The question is which of 10 crystals of space group Cm has a Debye temperature of 173.86 K, within 10.00 K. The Debye temperature is calculated for one candidate at a time with PET-OMat-S in UPET. The table below lists the mean nearest-neighbour distance for each candidate, taken from earlier calculations.

```
candidate,mean nearest-neighbour distance (Å)
TaNbO5,1.8969
GaAgHg2SeS3,2.4346
Be6TeSe5,2.2539
Mg3ZnCd2Te6,2.7673
Al5As2P3,2.4014
MgZnCd4Te6,2.7758
Ta5Nb5Ge6,2.6410
AlGa2In2As5,2.5189
Co3RhRu,2.5051
TiReSnTe6,2.7730
```

Earlier results for crystals of space group Cm show that those with a larger mean nearest-neighbour distance mostly have a lower Debye temperature, and this guides the choice.

For Al5As2P3, the first candidate, the Debye temperature comes out as 460.00 K. With the result too high, MgZnCd4Te6 is chosen for its larger mean nearest-neighbour distance of 2.7758 Å. It yields 167.41 K. The target of 173.86 K is met by MgZnCd4Te6, at 167.41 K, after two runs.